Among 14 films with (001) faces, we seek an electron affinity of 1.3 eV, within 0.1 eV. Each trial is one RPBE calculation in GPAW. The geometries come from an earlier relaxation with another method, PBEsol.

From earlier calculations, the candidates have the following values of band gap.

| candidate | crystal structure | film | band gap (eV) |
|---|---|---|---|
| Na2S(001) | Pnma | 16.6 Å | 2.0 |
| Ti2SO3(001) | – | 9 Å, S at the surface | 1.9 |
| TiO2(001) | – | 9 Å, O at the surface | 2.6 |
| ZrO2(001) | P4_2/mnm | 9.7 Å | 3.9 |
| GeSnO4(001) | P2_1/c | 7.4 Å | 0.9 |
| Ti2SeO3(001) | – | 9 Å, Se at the surface | 1.6 |
| Li2PtF6(001) | P4_2/mnm | 18.3 Å | 2.5 |
| GeO2(001) | Pbcn | 9.6 Å | 2.4 |
| ScAlN2(001) | I4_1/amd | 8.4 Å | 1.4 |
| GaAlN2(001) | – | 8 Å, Al at the surface | 2.4 |
| LiI(001) | rock salt | 14.8 Å | 4.5 |
| HfO2(001) | rutile | 8.0 Å | 3.2 |
| ZrSO(001) | P2_13 | 5.7 Å | 2.3 |
| GaN(001) | – | 8 Å, Ga at the surface | 0.5 |

Earlier results for films with (001) faces show that a larger band gap mostly goes with a smaller electron affinity. This guides the choice.

1. First, TiO2(001). Its electron affinity comes out as 3.8 eV.
2. Since the value is too high, LiI(001) follows, its band gap being larger at 4.5 eV. It yields 1.3 eV.

This crystal meets the tolerance and ends the search.